Finding the pressure that gives MgCoAu (Amm2) a chosen lattice parameter a

The goal is to find the pressure that gives MgCoAu (Amm2) a lattice parameter a of 4.2843 Å, within 0.0040 Å. Calculations with PBE in VASP are used for this. The set of possible settings is 0, 2.5, 5 and 10 GPa, and no others can be run.

The first calculation is at 0 GPa. The result is 4.3214 Å.

So far the result is too high. Since pressure usually shortens the lattice parameters, the next setting should be 2.5 GPa. The run with 2.5 GPa gives 4.3043 Å.

A linear estimate from the last two runs puts the target near 5.4 GPa. The closest setting I can use is 5 GPa. The result there is 4.2847 Å.

This result is within the tolerance of the target. The search ends here.

The table below lists all runs described above, in the order they were made.

```
pressure (GPa)   a (Å)
0               4.3214
2.5             4.3043
5               4.2847
```